**Screening point defects in crystals that contain nitrogen for a target defect formation energy**

The goal was to identify which of 16 point defects in crystals that contain nitrogen has a defect formation energy of 1.82 eV to within 0.20 eV. For this purpose, the defect formation energy was calculated with PET-MAD-S 1.6 in UPET, one candidate after another. Values of the outward shift of the neighbours for all candidates are available from earlier calculations and are listed below.

\begin{tabular}{lrrr}
\hline
candidate & crystal structure & defect & mean outward shift of neighbours (Å) \\
\hline
HfTiVN3 & P3m1 & Ti vacancy, cell of 23 atoms & 0.049 \\
Hf8N5 & P-4m2 & Hf vacancy (site 4 of 4), cell of 25 atoms & 0.056 \\
HfNb3N4 & Imm2 & Nb-on-Hf antisite, cell of 32 atoms & -0.015 \\
AlGa3AsN3 & P3m1 & Ga-on-As antisite, cell of 32 atoms & -0.031 \\
TaWN2 & Imm2 & Ta-on-W antisite, cell of 32 atoms & 0.015 \\
WMoN2 & P3m1 & Mo vacancy (site 1 of 2), cell of 31 atoms & 0.032 \\
ZrHf2C2N & P3m1 & Zr vacancy, +2.4\% biaxial strain in the (0001) plane, cell of 23 atoms & 0.109 \\
YSc5N6 & P2/m & N vacancy (site 3 of 4), cell of 23 atoms & 0.064 \\
Al5Ga2InN8 & P-42m & Ga-on-Al antisite (site 2 of 2), cell of 32 atoms & 0.046 \\
Hf3NbN4 & Pm-3m & N vacancy (next to 4 Hf and 2 Nb), cell of 31 atoms & -0.031 \\
TaNbN2 & P-6m2 & Nb-on-Ta antisite, cell of 48 atoms & 0.015 \\
Ti2CN & R-3m & N-on-C antisite, cell of 28 atoms & 0.014 \\
Mg3Al2N4 & C2/c & Al-on-Mg antisite (6-fold site), cell of 36 atoms & -0.081 \\
Al2GaInN4 & P-42m & In-on-Al antisite, cell of 32 atoms & 0.209 \\
ZrTi3N4 & Pm-3m & N vacancy (next to 6 Ti), cell of 31 atoms & 0.074 \\
Hf4AlN3 & P6\_3/mmc & Hf vacancy (6-fold site), cell of 47 atoms & 0.086 \\
\hline
\end{tabular}

The choice of candidates was guided by earlier results for point defects in crystals that contain nitrogen, in which a larger outward shift of the neighbours mostly goes together with a higher defect formation energy.

We began with the Mo vacancy in WMoN2, for which the calculation yields -0.25 eV.

As the value lies below the target, the search continued with the Hf vacancy in Hf4AlN3, which has a larger outward shift of the neighbours of 0.086 Å and gives 1.88 eV.

The search concludes with the Hf vacancy in Hf4AlN3, whose value of 1.88 eV lies within the tolerance, after two runs.